The question addressed here is which biaxial strain in the (001) plane yields a density of 4.431 g/cm³ for Ti3AlC (Pm-3m), within 0.008 g/cm³. It is answered by PET-OMAD-S calculations in UPET. Only the settings -2.25, -1.5, -0.75 and 0 % could be sampled in the runs.

The first calculation, at 0 %, gives 4.273 g/cm³. Because stretching a crystal usually lowers its density, and the current value is too low, the search was moved to -1.5 %. There, 4.374 g/cm³ was obtained. The last two runs define a straight line that meets the target near -2.35 %. The closest setting that can be used is -2.25 %, which gives 4.426 g/cm³. This is within the tolerance of the target, 4.431 g/cm³, and the search was ended after three runs.